At what pressure does the minimum direct gap of Na2CuCl3 (P-3m1) come to 1.943 eV? A result within 0.050 eV is accepted, and each run is made with PBEsol in GPAW 26.7.0. Only a limited set of settings is available for the calculations, namely 0, 3, 6 and 12 GPa.

The search is begun at 0 GPa, where 1.654 eV is found. At the first setting, which lies at one end of those available, the value is too low. It follows that the next candidate is 6 GPa. This run gives 2.178 eV. A straight line through the last two runs reaches the target at about 3.3 GPa. The nearest available setting is 3 GPa, which gives 1.933 eV. Since this lies within the tolerance, no further run is needed.

A summary of all runs is given in the following table, arranged in the order in which they were made.

| pressure (GPa) | minimum direct gap (eV) |
|---|---|
| 0 | 1.654 |
| 6 | 2.178 |
| 3 | 1.933 |